### Notes on strain along [001] under uniaxial stress and the target transverse strain of AgPtMo2 (Pmm2)

Target: a transverse strain of −0.47 % for AgPtMo2 (Pmm2), within 0.07 %. To get there, the strain along [001] under uniaxial stress is changed and each run is calculated in LAMMPS with EAM. Runs can be done only at -2, -1, +1 and +2 %.

At +1 % the result is −0.33 %.

A crystal that is stretched in one direction usually shrinks across it. With the value too high, that points to +2 % as the next setting. Result: −0.66 %. Neither +1 % nor +2 % comes within the tolerance, though −0.47 % lies between their results and no setting lies between them. Nearest: +1 %, with −0.33 %. Drawing a straight line between the results gives about +1.4 %.